Our question concerns Ge3N4 (P6_3/m): what strain along [1-100] under uniaxial stress brings its minimum direct gap to 2.01 eV, give or take 0.01 eV? To find out, we run PBEsol calculations in GPAW. You are limited to the settings 0, +1.2, +2.4 and +3.6 %, and no runs can be made at values in between.

At 0 %, where we start, the calculation gives 2.17 eV. Since the first run already sat at an end of the range and came out too high, the search can only move the other way. +1.2 % gives 2.10 eV. The linear estimate based on the last two runs is about +2.7 %. Since +2.4 % is the nearest setting we have, we run there and find 2.01 eV. This meets the target of 2.01 eV within the tolerance, and the search is complete.